Here we search among 12 crystals that contain cadmium for a formation energy of -3.25 eV/atom. A result within 0.10 eV/atom counts as a match. We calculate the candidates one after another with PBEsol in VASP.

The table below lists the volume per atom of each candidate, known from earlier calculations.

\begin{tabular}{lrr}
\hline
candidate & structure & volume per atom (Å³) \\
\hline
Cd4TeS3 & Cm & 27.0 \\
Be2Cd2TeSe3 & P3m1 & 23.7 \\
BaCd2S3 & Cmmm & 27.2 \\
Mg3CdF8 & Cmmm & 12.0 \\
Mg3CdF8 & Pmmm & 12.1 \\
LiCd & Fd-3m & 18.1 \\
SrCdAsCl & Pmm2 & 25.8 \\
Cd4HgSe5 & I-4 & 28.4 \\
MnAlCdAgO4 & I-4 & 13.4 \\
CdHgAs2P2 & C2 & 23.3 \\
CdAg2Sn & Pm & 19.5 \\
Ba2Sr3CdO6 & Pmm2 & 17.4 \\
\hline
\end{tabular}

Earlier calculations on crystals that contain cadmium show a trend that guides our choice: crystals of this kind with a larger volume per atom mostly have a higher formation energy. To begin, we calculate CdAg2Sn and obtain a formation energy of 0.00 eV/atom. Since the value exceeds the target, the next candidate should have a smaller volume per atom. The calculation for Mg3CdF8 (Cmmm), whose volume per atom is 12.0 Å³, gives -3.19 eV/atom. This falls within the tolerance, so the search is complete after two runs, and this crystal is our answer.